Which of 9 crystals of three elements reaches a band gap of 0.69 eV, within 0.07 eV? We answer by computing candidates in turn with LDA in PySCF 2.15.1. We used structures relaxed previously with PBEsol. Each candidate is listed with its known mean atomic mass.

| candidate | mean atomic mass (u) |
|---|---|
| Pb4Te3Se (Pm-3m) | 161.32 |
| ScNbO4 (P-4m2) | 33.64 |
| GeSeS (Pc) | 61.22 |
| GaAlP2 (P-4m2) | 39.66 |
| ScPtSb (half-Heusler) | 120.60 |
| GaInN2 (P4/mmm) | 53.14 |
| TiSiC2 (R3m) | 24.99 |
| ZrMnCu2 (P4mm) | 68.31 |
| AlGa2P3 (P3m1) | 43.23 |

Earlier results for crystals of three elements show that a higher mean atomic mass mostly goes with a smaller band gap. This trend guides the choice of candidates.

The first candidate is Pb4Te3Se. Its band gap comes out as 0.00 eV. This falls short of the target. The next candidate has a lower mean atomic mass. We choose ScPtSb, with 120.60 u, which yields 0.74 eV. This lies within the tolerance, so this crystal is the one looked for.